Among 10 crystals of space group Cm that contain phosphorus, a crystal with a minimum direct gap of 1.668 eV, within 0.060 eV, is sought. Each minimum direct gap comes from a PBE+D3(BJ) calculation in CP2K, done one candidate after another. PBEsol was used beforehand to relax the crystal structures. Known values of mean atomic mass for all candidates are as follows.

```
candidate   mean atomic mass (u)
AlGa5As2P4                  54.1
In5As2P3                    81.7
Ag2P2Te3S3                  75.7
Al2GaIn2P5                  50.8
Ga3AsP2                     57.7
AlInP2                      50.9
Al5As2P3                    37.8
Ga5As2P3                    59.1
AlGaIn4P6                   61.8
Al2AsP                      40.0
```

In earlier results for crystals of space group Cm that contain phosphorus, crystals with a higher mean atomic mass mostly show a smaller minimum direct gap, and the candidates are chosen accordingly.

1. The first candidate is In5As2P3, with a minimum direct gap of 0.202 eV.
2. Since the result is too low, Al2GaIn2P5 is chosen for its lower mean atomic mass (50.8 u). It gives 1.669 eV.

This matches the target of 1.668 eV within the tolerance, and after two runs the crystal sought has been found.